Matching of a target band gap within a set of crystals that contain nitrogen

A band gap of 0.66 eV, within 0.07 eV, is sought among 10 crystals that contain nitrogen. For this purpose, the candidates are calculated individually with SIESTA at the RPBE level. The crystal structures were relaxed beforehand with PBEsol.

The candidates are listed below together with their mean atomic masses, which are known in advance.

| candidate | structure | mean atomic mass (u) |
|---|---|---|
| Sn3N4 | P31c | 59 |
| ZnGeN2 | P2_1/c | 42 |
| Sc3Ta3AlGaN2 | Amm2 | 80 |
| GeSn2N4 | P2_1/m | 52 |
| Mo2N | R-3m | 69 |
| Zr4TiN5 | R-3m | 48 |
| ZrTiNbN3 | P3m1 | 46 |
| AlN | zinc blende | 20 |
| ZrHf2CN2 | Imm2 | 81 |
| Sc3Al2GaN6 | C2/m | 29 |

Candidates were chosen with reference to earlier results for crystals that contain nitrogen, which show that a higher mean atomic mass mostly goes with a smaller band gap. For ZrHf2CN2, the first candidate, the band gap is calculated to be 0.00 eV. With the result below the target, Mo2N is selected next for its lower mean atomic mass of 69 u. This yields 0.00 eV. A crystal with a lower mean atomic mass is required because the result lies below the target. Sn3N4, with a mean atomic mass of 59 u, is calculated next and gives 0.50 eV. Assuming a linear relation between the last two points, the target corresponds to a mean atomic mass of roughly 56 u. Among the candidates left, GeSn2N4 is closest at 52 u, and it yields 0.65 eV. This crystal is thus the one sought, and no further candidates were calculated. In total, four runs were made.